The aim is the biaxial strain in the (10-10) plane at which Mg4ZnO5 (R-3m) has a strain normal to the plane of 0.72 % (tolerance 0.20 %). Runs were done with PBE in the unnamed plane-wave code. There are no runs outside -3, -1.5, +1.5 and +3 %, so intermediate settings cannot be checked.

At +1.5 % the result is −0.79 %. Current result: too low. A crystal that is stretched in a plane usually gets thinner across it, so the correction points one way, and −1.5 % is the next run. It gives 0.83 %. The target was 0.72 %, and this result is within the tolerance, which ends the search.